For Fe2Ni9Pt (P4/mmm), the biaxial strain in the (001) plane is to be found at which the density equals 10.272 g/cm³ within 0.005 g/cm³. Runs are made with EAM in LAMMPS 22 Jul 2025. Only the settings 0, +1, +2 and +3 % can be used for runs.

At 0 %, a value of 10.354 g/cm³ is obtained.

Because stretching a crystal usually lowers its density, a value that is too high indicates on which side the search should continue. Accordingly, +2 % is tried next, and 10.271 g/cm³ is obtained.

The tolerance is met, and no further runs are needed. In all, two runs were made.

From interpolation between the runs, about +1.98 % is estimated for exactly 10.272 g/cm³.